At what pressure does the band gap of Zn2InCuSe4 (I-42m) reach 0.24 eV, to within 0.01 eV? We answer this with calculations using PBE in VASP. The set of available settings is limited to 0, 0.5, 1, 1.5 and 2 GPa.

We start at 0 GPa, which gives 0.18 eV. At the extreme setting the value is too low. With no setting further out to try, the search has to continue on the opposite side, and 1 GPa is the next candidate. Its result is 0.24 eV. The target of 0.24 eV is met within the tolerance, and the search ends here.